At what pressure does the volume per atom of Si3N4 (P6_3/m) come to 9.992 Å³, give or take 0.030 Å³? This search answers the question with SevenNet-l3i5 calculations run in SevenNet 0.13.0. Runs are available at 0, 5, 10 and 15 GPa and at no other settings.

At 5 GPa, the starting point, the calculation yields 10.394 Å³.

The value obtained so far is too high. Since pressure lowers the volume per atom, the next run uses 15 GPa, which gives 10.013 Å³. With this result inside the tolerance, we stop after two runs.